Calculations with PET-OMat-S in UPET are used to find the pressure at which LiSiBO4 (I-4) has a lattice thermal conductivity at 300 K of 31.8 W/(m K), within 1.0 W/(m K). The workflow accepts 0, 5, 10 and 15 GPa as settings and no others.

At 5 GPa, the first run yields 29.2 W/(m K). The result lies below the target. To find the direction, a second run at 15 GPa is needed, and it gives 37.9 W/(m K). Drawing a straight line through the last two results puts the target near 8.0 GPa. The next run uses 10 GPa and gives 34.9 W/(m K). Between 5 GPa and 10 GPa the result passes the target of 31.8 W/(m K), but both values stay outside the tolerance and no further setting is available. The best result is 29.2 W/(m K), at 5 GPa. A straight line through the two results reaches the target at about 7.3 GPa.